The task: find the biaxial strain in the (10-10) plane at which AlGa5N6 (P3m1) has a mean nearest-neighbour distance of 1.9375 Å, within 0.0020 Å. We use PBE in the unnamed code for each run. Only a fixed set of settings can be run: -3.6, -2.4, -1.2 and 0 %.

Our first setting is 0 %. It gives 1.9497 Å. The last value was too high. Since stretching a crystal usually moves its atoms apart, the right move is toward -1.2 %. The result there is 1.9380 Å. That is within the tolerance, so the search stops here.